We want a crystal among 13 crystals of three elements whose mean nearest-neighbour distance is 2.828 Å to within 0.030 Å. Each candidate is calculated separately with PBEsol in VASP.

Known values of mean atomic mass for all candidates:

```
candidate	structure	mean atomic mass (u)
LuYO3	R3c	62
NaBO2	P2_1/c	16
MgZnS2	P3m1	38
Fe6Co5Ni	Pmmm	57
VAlRe2	F-43m	113
Eu2SeS	P4/mmm	104
Na2PtC2	P-3m1	53
Sr3AsN	Pm-3m	70
Tl2SnSe3	P-1	127
LiIn5Te8	C2	114
Zr2NbN3	P-3m1	53
Al5Sb2P3	Cm	47
Zn3In2Pt3	Pmm2	126
```

Earlier results for crystals of three elements show that those with a higher mean atomic mass mostly have a larger mean nearest-neighbour distance. This guides the choice. For Fe6Co5Ni, the first candidate, the calculated mean nearest-neighbour distance is 2.420 Å. The result lies below the target. A crystal with a higher mean atomic mass comes next, Eu2SeS (104 u), and gives 2.921 Å. Since the value exceeds the target, we pick Sr3AsN, with a lower mean atomic mass of 70 u. Its result is 2.736 Å. The search ends without a match. Based on the results so far and the rule guiding the search, the wanted crystal should have a mean atomic mass between 70 u and 104 u, but none of the untried candidates falls in that range. The closest result was that of Sr3AsN, at 2.736 Å.